The question considered here is at which strain along [0001] under uniaxial stress the volume per atom of TaN (WC type) reaches 11.042 Å³, to within 0.020 Å³. It is answered by calculations with PBE in VASP 6.6.1. The available settings are restricted to 0, +1.5, +3 and +4.5 %, and no intermediate values can be computed.

The first run, at +3 %, gives 11.162 Å³. At this stage the result is too high. It is known that stretching a crystal usually gives it more volume, and the search therefore moves to 0 %, where the value is 10.941 Å³. A linear estimate from the last two results places the target near +1.4 %. The run is therefore made at +1.5 %, the closest setting available, and yields 11.050 Å³. The result is thus close enough to the target, and the search is complete after three runs.